How to set the pressure so that Si7Ge3 (R3m) reaches a chosen band gap

The question is at which pressure the band gap of Si7Ge3 (R3m) reaches 0.342 eV, within 0.006 eV. I answered it with rVV10 calculations in VASP 6.6.1. Before these calculations, the structures had been relaxed with a different method, PBE. The settings available are 0, 1.5, 3 and 6 GPa. No other values can be run.

A first calculation at 0 GPa comes out at 0.373 eV. Too high on the first try, and that try was already at one end of the range. So the remaining candidates all lie on one side, and the next run uses 1.5 GPa, giving 0.343 eV. The result is within the tolerance around the target, which ends the search after two runs.